The task is to find the share of S replaced by Se at which CaS (rock salt) has a transverse speed of sound of 3.024 km/s, within 0.050 km/s. Calculations with PBEsol in Quantum ESPRESSO provide the answer. You can run the calculation only at 0, 25, 50, 75 and 100 %.

You start at 25 % and obtain 3.644 km/s.

This lies too high. To learn which way the value moves, a second run at 0 % follows, giving 3.964 km/s.

Drawing a straight line through the last two results puts the target near 73 %. The run at 75 %, the nearest setting, gives 3.171 km/s.

The last two runs, joined by a straight line, suggest about 89 %. The closest available choice is 100 %, and it yields 2.990 km/s.

With this result the search is complete.